**Finding the pressure that gives ScVSbP (P6_3mc) a chosen volume per atom**

Our task is to find the pressure for which the volume per atom of ScVSbP (P6_3mc) comes to 17.600 Å³, allowing a deviation of 0.100 Å³. The calculations are done with PBE in Quantum ESPRESSO 7.5. Only a fixed set of settings is available for the runs, namely 0, 5, 10, 15 and 20 GPa.

The first run, at 0 GPa, gives 18.682 Å³.

The result so far is too high. Since pressure lowers the volume per atom, the next setting should lie on the side that corrects this, so we ran 10 GPa, which gave 17.218 Å³.

Since the target falls between what we got at 0 GPa and at 10 GPa, the next run is at 5 GPa, in between. The result is 17.875 Å³.

Here the search stops without success. Settings 5 GPa and 10 GPa sit next to each other, and their results fall on either side of 17.600 Å³, but neither is close enough. The nearer one is 5 GPa, which gave 17.875 Å³. Drawing a straight line between the two results puts the target at roughly 7.1 GPa.